Target: a density of 7.413 g/cm³ (within 0.010 g/cm³) for HfVO4 (Cmmm). The pressure is varied and each setting is calculated with PBEsol in VASP 6.6.1. The answer is limited to the computed settings, which are 0, 2, 4 and 8 GPa.

First run: 0 GPa, giving 7.356 g/cm³. The last result is too low. As pressure raises the density, the next candidate is 4 GPa, whose run gives 7.480 g/cm³.

Drawing a straight line through the last two runs puts the target near 1.8 GPa. The closest available setting is 2 GPa, which gives 7.418 g/cm³. The result meets the target of 7.413 g/cm³ within the tolerance. The search is complete.

The table below gives every run in the order it was made.

```
pressure (GPa)  density (g/cm³)
0                         7.356
4                         7.480
2                         7.418
```